Finding the biaxial strain in the (110) plane at which Si (diamond) reaches a target strain normal to the plane

Goal: find the biaxial strain in the (110) plane that gives Si (diamond) a strain normal to the plane of −0.34 %, to within 0.07 %. Method: PBE in SIESTA. The available settings are -1.5, -0.75, +0.75 and +1.5 %. No other values can be run.

First run: −0.75 %. Result: 0.36 %.

The value so far is too high. Since a crystal that is stretched in a plane usually gets thinner across it, the next setting is +0.75 %. It gives −0.36 %.

The result lies within the tolerance, so the search is over.

An exact value of −0.34 % would need about +0.708 %, by interpolation between the runs.